Finding the strain along [001] under uniaxial stress at which ZrTiPb2O6 (I4mm) reaches a set volume per atom

Task: set the strain along [001] under uniaxial stress so that the volume per atom of ZrTiPb2O6 (I4mm) is 14.154 Å³, within 0.009 Å³. Method: PBE. Program: CP2K. Only the settings 0, +0.8, +1.6 and +2.4 % can be computed.

Run 1 is at +1.6 %. It gives 14.273 Å³.

The value so far is too high. Since stretching a crystal usually gives it more volume, the next setting is +0.8 %. It gives 14.210 Å³.

A straight line through the last two runs reaches the target at about +0.09 %. The nearest available setting is 0 %. It gives 14.148 Å³.

The target 14.154 Å³ is met within the tolerance. The search ends here.

All runs described above are given below, in order.

| strain (%) | volume per atom (Å³) |
|---|---|
| 1.6 | 14.273 |
| 0.8 | 14.210 |
| 0 | 14.148 |